A crystal with a minimum direct gap of 0.55 eV, within a tolerance of 0.10 eV, is sought among 12 crystals of three elements. Calculations are performed one crystal at a time, with PBEsol+D3 in GPAW. These calculations start from structures relaxed with a different method, PBEsol.

The mean atomic mass of each candidate is already known and is listed below.

<table>
<tr><th>candidate</th><th>mean atomic mass (u)</th></tr>
<tr><td>MgCdTe2 (P3m1)</td><td>98.0</td></tr>
<tr><td>BaMg2Sb2 (P-3m1)</td><td>85.9</td></tr>
<tr><td>Na3BS3 (C2/c)</td><td>25.1</td></tr>
<tr><td>Al3BiAs2 (Imm2)</td><td>73.3</td></tr>
<tr><td>MgGeN2 (R-3m)</td><td>31.2</td></tr>
<tr><td>Mg4TeSe3 (P3m1)</td><td>57.7</td></tr>
<tr><td>Si2GeO6 (C222)</td><td>25.0</td></tr>
<tr><td>MgCdS2 (P3m1)</td><td>50.2</td></tr>
<tr><td>Si3GeO8 (Immm)</td><td>23.7</td></tr>
<tr><td>Mg2SiO4 (P-3m1)</td><td>20.1</td></tr>
<tr><td>Al2GaN3 (Cm)</td><td>27.6</td></tr>
<tr><td>CdZnS2 (P3m1)</td><td>60.5</td></tr>
</table>

For crystals of three elements, earlier results indicate that the minimum direct gap is mostly smaller where the mean atomic mass is higher. The candidates are chosen on this basis.

MgGeN2 was calculated first and yielded 2.84 eV.

Since the value was above the target, Al3BiAs2 was tried next, with a higher mean atomic mass of 73.3 u. The result was 0.61 eV.

The target of 0.55 eV is thereby met within the tolerance, and this crystal is identified as the one sought.